Calculations with PBEsol, carried out in GPAW, were used to determine the biaxial strain in the (001) plane at which the Fermi velocity of Ti3Zn (Pmm2) equals 1.52 ×10⁵ m/s within 0.01 ×10⁵ m/s. Results exist for the settings -1.5, -0.75, 0, +0.75 and +1.5 % only. Intermediate settings were not computed.

Starting at -1.5 %, the value obtained is 1.58 ×10⁵ m/s.
The search began at the end of the range of settings. That result exceeded the target, which leaves settings in only one direction. Accordingly, -0.75 % followed, with a result of 1.54 ×10⁵ m/s.
Continuing in the same direction, the calculation at +0.75 % gives 1.49 ×10⁵ m/s.
From the last two points, a linear estimate puts the target at roughly -0.15 %. The nearest setting is 0 %, where the result is 1.52 ×10⁵ m/s.
The search therefore ends, having required four runs in total.